Which of 11 crystals of space group Immm has a Fermi velocity of 3.73 ×10⁵ m/s, within 0.20 ×10⁵ m/s? Each candidate is calculated in turn. The calculations use PBEsol in VASP.

For each candidate, the mean nearest-neighbour distance is known from previous calculations. The table collects these values.

```json
[
  {"candidate": "MnFe2Co", "mean nearest-neighbour distance (Å)": 2.41},
  {"candidate": "In2Pd", "mean nearest-neighbour distance (Å)": 2.85},
  {"candidate": "TaMo3", "mean nearest-neighbour distance (Å)": 2.72},
  {"candidate": "TiMo3", "mean nearest-neighbour distance (Å)": 2.68},
  {"candidate": "TaPd2", "mean nearest-neighbour distance (Å)": 2.76},
  {"candidate": "PdPt2", "mean nearest-neighbour distance (Å)": 2.75},
  {"candidate": "Cu2Ru", "mean nearest-neighbour distance (Å)": 2.48},
  {"candidate": "ReW3", "mean nearest-neighbour distance (Å)": 2.70},
  {"candidate": "Pt2W", "mean nearest-neighbour distance (Å)": 2.72},
  {"candidate": "Co2Pd", "mean nearest-neighbour distance (Å)": 2.49},
  {"candidate": "VNi2", "mean nearest-neighbour distance (Å)": 2.49}
]
```

The candidates are crystals of space group Immm. For such crystals of space group Immm, earlier results link a larger mean nearest-neighbour distance with a higher Fermi velocity in most cases. The choice relies on this link.

The first candidate is MnFe2Co. Its Fermi velocity comes out at 2.83 ×10⁵ m/s. Too low. The next pick is Cu2Ru, whose mean nearest-neighbour distance is larger, at 2.48 Å. The result is 3.67 ×10⁵ m/s. This is the crystal sought. The search is complete.